Tuning the density of WMoSe3S (P2_1/m) by pressure

The target is a density of 7.713 g/cm³ for WMoSe3S (P2_1/m), with a tolerance of 0.010 g/cm³. The setting varied is the pressure. Each run uses r2SCAN+D3(BJ) in VASP. Calculations could be carried out at 0, 0.5, 1 and 1.5 GPa and at no other settings.

Run one is at 1.5 GPa, with a result of 7.860 g/cm³. The value obtained so far is too high. Since pressure raises the density, the search moves to 1 GPa. This run gives 7.789 g/cm³. Fitting a straight line to the last two runs points to about 0.46 GPa. We take 0.5 GPa as the nearest option. The result is 7.712 g/cm³. The tolerance is met, and the search stops after three runs.

The table below lists all runs described above, in the order in which they were made.

```
pressure (GPa),density (g/cm³)
1.5,7.860
1,7.789
0.5,7.712
```